We look for the pressure that brings the minimum direct gap of Al3As2P (Imm2) to 1.566 eV, to within 0.007 eV, calculating with PBE in GPAW. Only the settings 0, 1.5, 3 and 6 GPa were available for the calculations.

The search begins at 6 GPa, with a result of 1.483 eV. Because the starting setting was already at the edge of the range, a result that is too low leaves the search with only one direction to move in. Trying 3 GPa next gives 1.548 eV. A straight line through the last two runs reaches the target at about 2.2 GPa. The nearest available setting is 1.5 GPa, which gives 1.582 eV. The results for 1.5 GPa and 3 GPa, two neighbouring settings, bracket the target of 1.566 eV, but each lies outside the tolerance. The nearest is the one for 1.5 GPa, which gives 1.582 eV. A straight line between the two results crosses the target at about 2.2 GPa.